CdHgTeS (P3m1): locating the biaxial strain in the (0001) plane that yields a chosen mean nearest-neighbour distance

Using vdW-DF-C09 in SIESTA, runs on CdHgTeS (P3m1) are made at several values of biaxial strain in the (0001) plane until the mean nearest-neighbour distance comes to 2.601 Å, within 0.001 Å. Calculations could be carried out only at the following settings: -1.5, -1, -0.5 and 0 %.

At 0 %, the result was 2.612 Å. The present result is too high, and because stretching a crystal usually moves its atoms apart, the appropriate side of the range is clear. The next run, at -1 %, returned 2.605 Å. The last two results, joined by a straight line, indicate roughly -1.57 %. At -1.5 %, the closest setting, the result was 2.602 Å. With 2.602 Å at -1.5 %, the target of 2.601 Å is met. The search is complete after three runs.